Using PBEsol in the unnamed code, we look for the strain along [0001] under uniaxial stress that brings the mean nearest-neighbour distance of YSc2N3 (P-3m1) to 2.289 Å, within 0.001 Å. Keep in mind that the settings are fixed in advance. Only -2, -1, 0, +1 and +2 % can be used.

As a starting point, we take 0 %. The result is 2.285 Å. To correct a value that is too low, we use the fact that stretching a crystal usually moves its atoms apart. This leads to +1 %, and the run gives 2.289 Å. Since this is close enough to 2.289 Å, the search is complete.